# Finding the strain along a shortest lattice vector under uniaxial stress that gives InSe (single layer) a wanted mean nearest-neighbour distance

At which strain along a shortest lattice vector under uniaxial stress does the mean nearest-neighbour distance of InSe (single layer) reach 2.649 Å, within 0.001 Å? This is answered with PBEsol calculations in GPAW. The available settings are 0, +1, +2 and +4 %. Runs at other values are not possible.

Starting at 0 %, the value comes out as 2.644 Å. Current value: too low. Because stretching a crystal usually moves its atoms apart, the search moves toward +2 %. Result: 2.654 Å.

Drawing a straight line through the last two points puts the target near +1.0 %. We run at +1 %, the closest setting, and get 2.649 Å. That is close enough to the target 2.649 Å, and the search ends after three runs.